Screening crystals of three elements for a target maximum zone-centre phonon frequency without LO shift

This search looks for a crystal with a maximum zone-centre phonon frequency without LO shift of 279.43 cm⁻¹, within 20.00 cm⁻¹, among 10 crystals of three elements. Each candidate in turn gets a SevenNet-0+D3(BJ) calculation in SevenNet.

Earlier calculations provide the following values of the mean nearest-neighbour distance for the candidates.

| candidate | structure | mean nearest-neighbour distance (Å) |
|---|---|---|
| Sn2Se3S | C2/m | 2.6836 |
| Sc2CdO4 | spinel | 2.1353 |
| Sc2AlN3 | I4/mmm | 2.0737 |
| TaNbP2 | Imm2 | 2.5032 |
| HfPdGe | half-Heusler | 2.6269 |
| In6Se5S | Cm | 2.6280 |
| LaNdO3 | P3m1 | 2.4029 |
| NaTlF2 | R-3m | 2.4655 |
| MgZnF4 | P-42_1m | 2.0084 |
| ZnSn7O8 | Cm | 2.1710 |

The choice follows a trend in earlier results for crystals of three elements: where the mean nearest-neighbour distance is larger, the maximum zone-centre phonon frequency without LO shift is mostly lower.

1. For the first candidate, Sc2CdO4, the calculation yields a maximum zone-centre phonon frequency without LO shift of 634.83 cm⁻¹.
2. To bring the result down toward the target, we choose a larger mean nearest-neighbour distance: In6Se5S with 2.6280 Å, giving 262.93 cm⁻¹.

The search therefore ends with this crystal as the one sought.